The target is a Debye temperature of 301.98 K, within 20.00 K. The candidates are 13 crystals with the spinel structure. One candidate at a time is calculated with PET-OMat-S in UPET. Earlier calculations give the volume per atom of each candidate. The table lists these values.

| candidate | volume per atom (Å³) |
|---|---|
| Cr2NiSe4 | 19.492 |
| Sc2FeSe4 | 23.975 |
| TiNi2O4 | 10.635 |
| Mg2SnO4 | 11.643 |
| Ga2FeO4 | 11.077 |
| ZnFe2Se4 | 19.154 |
| Al2CdSe4 | 23.557 |
| MnNi2O4 | 10.556 |
| Cr2CdSe4 | 22.903 |
| AlCd2O4 | 12.868 |
| In2CdSe4 | 27.743 |
| ZnIn2S4 | 22.123 |
| Ni2AgTe4 | 24.634 |

The choice of candidate follows a rule for crystals with the spinel structure. In earlier results, a larger volume per atom mostly came with a lower Debye temperature.

The first candidate is Mg2SnO4. Its Debye temperature comes out as 603.69 K. The target is lower. Hence Ni2AgTe4 is tried, whose volume per atom is larger at 24.634 Å³. Its value is 189.64 K. The last two results, joined by a straight line, suggest a volume per atom of about 21.109 Å³. Among those left, ZnIn2S4 (22.123 Å³) is closest, and it gives 302.58 K. This crystal meets the target of 301.98 K. The search ends here.